### Control of mean nearest-neighbour distance in W5MoN6 (P-6m2) by pressure

In this example, runs with PBE in VASP are made at different settings of pressure until the mean nearest-neighbour distance of W5MoN6 (P-6m2) lies within 0.0020 Å of 2.1742 Å. For this question, the available settings are 0, 5, 10 and 20 GPa only.

The first run, at 5 GPa, gives 2.1817 Å. Result so far: too high. Physical basis for the next step: pressure usually brings the atoms closer together. Next setting: 10 GPa, giving 2.1737 Å. Since this value is within the tolerance, no further run is needed. In total, the search took two runs. By interpolation between the runs, the exact target of 2.1742 Å would lie at about 9.69 GPa.